Goal: among 9 zinc-doped crystals that contain nitrogen, find one whose maximum gap near the Fermi level is 0.692 eV within 0.100 eV. Calculations use LDA in VASP, one crystal at a time.

Here is the distance to the site's neighbours of each candidate, taken from earlier calculations.

| candidate | crystal structure | defect | mean distance to neighbours (Å) |
|---|---|---|---|
| Sc2Al2InN5 | R3m | Zn-doped, cell of 40 atoms | 2.1672 |
| ScAl5N6 | R3 | Zn-doped, cell of 48 atoms | 2.0049 |
| GaAlN2 | P3m1 | Zn-doped, cell of 36 atoms | 1.9811 |
| YScGaN3 | P3m1 | Zn-doped, cell of 24 atoms | 2.2292 |
| YScAlN3 | P3m1 | Zn-doped, cell of 24 atoms | 2.3156 |
| Al5Ga3N8 | Cm | Zn-doped, cell of 32 atoms | 1.9793 |
| YScAl2N4 | P2/m | Zn-doped, cell of 32 atoms | 2.2251 |
| Al2InN3 | Cmc2_1 | Zn-doped, cell of 24 atoms | 2.0055 |
| GaInN2 | P3m1 | Zn-doped, cell of 36 atoms | 1.9899 |

Among zinc-doped crystals that contain nitrogen, distance to the site's neighbours and maximum gap near the Fermi level mostly move in opposite directions: a larger distance to the site's neighbours tends to mean a smaller maximum gap near the Fermi level. This guides our choice.

The search begins with Zn-doped Al2InN3. The result is 1.925 eV.

Too high. Next is Zn-doped Sc2Al2InN5, whose distance to the site's neighbours is larger, at 2.1672 Å. The result is 1.115 eV.

Fitting a straight line to the last two results points to about 2.2516 Å in distance to the site's neighbours. Among those left, Zn-doped YScGaN3 is nearest with 2.2292 Å. Its result is 0.743 eV.

This crystal is the one we were looking for.